At which share of Cs replaced by Rb does the mean nearest-neighbour distance of Cs4Au7Sn2 (R-3m) come to 2.9766 Å, within 0.0020 Å? Calculations with r2SCAN in VASP 6.6.1 answer this. Keep in mind that calculations are possible at 0, 25, 50, 75 and 100 % only.

Starting at 100 %, the result is 2.9392 Å.

Since the starting setting was an extreme one and its result came out too low, the search can only move in one direction. Trying 50 % gives 2.9576 Å.

Right direction, but not far enough yet. A run at 0 % gives 2.9769 Å.

The target of 2.9766 Å is now met within the tolerance, and the search is complete.

In the table that follows, the runs described above are given in the same order as they were run.

| share replaced (%) | mean nearest-neighbour distance (Å) |
|---|---|
| 100 | 2.9392 |
| 50 | 2.9576 |
| 0 | 2.9769 |